### Search among films that contain gallium for a given ionisation energy

This entry seeks a crystal with an ionisation energy of 4.745 eV, within 0.030 eV, among 10 films that contain gallium. Each candidate is calculated in turn with PBE+D3(BJ), using VASP. The geometries were taken from an earlier relaxation with PBEsol.

The band gap of each candidate is known from earlier calculations and is listed below.

| candidate | crystal structure | film | band gap (eV) |
|---|---|---|---|
| AlGaInN3(010) | Cm | 9.7 Å | 1.21 |
| AlGa2SbAs2(010) | Imm2 | 8.3 Å | 0.75 |
| Ga3InP4(010) | Cm | 3.9 Å | 1.82 |
| BaGa2As2(010) | P2_1/c | 19.7 Å | 0.90 |
| GaInSb2(11-20) | P3m1 | 8.9 Å | 0.93 |
| Al3GaInAs5(100) | Imm2 | 8.1 Å | 0.92 |
| GaP(11-20) | wurtzite | 7.7 Å | 1.73 |
| Ga2InN3(100) | Cmc2_1 | 14.9 Å | 1.20 |
| Ga5As3P2(11-20) | R3m | 7.9 Å | 1.05 |
| GaInSbAs(11-20) | R3m | 8.6 Å | 0.87 |

Among films that contain gallium, a larger band gap has mostly gone with a higher ionisation energy in earlier results, and the choice is guided by this. The search begins with GaP(11-20), which gives 5.529 eV. The value lies above the target, so AlGaInN3(010), whose band gap of 1.21 eV is smaller, is calculated next, giving 5.433 eV. The result exceeds the target. The next candidate is therefore BaGa2As2(010), whose band gap is smaller at 0.90 eV, and it yields 3.507 eV. Drawing a straight line through the two latest results gives a band gap of roughly 1.10 eV. Ga5As3P2(11-20), with 1.05 eV, is nearest among those remaining and returns 5.083 eV. Linear estimation from the last two results points to a band gap near 1.02 eV. GaInSb2(11-20), whose band gap is 0.93 eV, is the closest left, and it gives 4.736 eV. The result falls within the tolerance of the target, so this is the crystal being sought.